Dependence of the mean nearest-neighbour distance of PbTe (rock salt) on the share of Te replaced by S

This section describes how I searched for the share of Te replaced by S at which the mean nearest-neighbour distance of PbTe (rock salt) equals 2.983 Å within 0.010 Å, with calculations at the PBEsol level in VASP 6.6.1. Only 0, 25, 50, 75 and 100 % can be used as settings.

I started at 0 %, which gives 3.221 Å. First run: an extreme setting, and the value is too high. There is nothing further out in that direction, so the search moves the other way. 50 % gives 3.098 Å. Drawing a straight line through the two most recent results puts the target at roughly 97 %. The nearest setting I can use is 100 %. It gives 2.954 Å. Because the results at 50 % and 100 % lie on either side of the target, I tried 75 % next. This gives 3.028 Å. I could not find a setting within the tolerance. The target of 2.983 Å falls between the results for the adjacent settings 75 % and 100 %. The nearest result is that of 100 %, 2.954 Å. Linear interpolation between the two gives an estimate of about 90 % for the target.